At which thickness of a film with (001) faces does the mean nearest-neighbour distance of Pt (fcc) come to 2.7859 Å, to within 0.0020 Å? Calculations with PBE in GPAW 26.7.0 are used to answer this. Calculations are available only at the following settings: 4, 9.9, 15.9 and 21.8 Å.

At 21.8 Å, the initial calculation yields 2.7910 Å.

At the extreme setting used first, the value was too high. This leaves only the settings on one side to be tried. The run at 9.9 Å gives 2.7772 Å.

Since the target falls between the values obtained at 9.9 Å and 21.8 Å, an intermediate setting, 15.9 Å, is tried next. The result is 2.7868 Å.

The deviation from the target is within the tolerance, and the search stops here.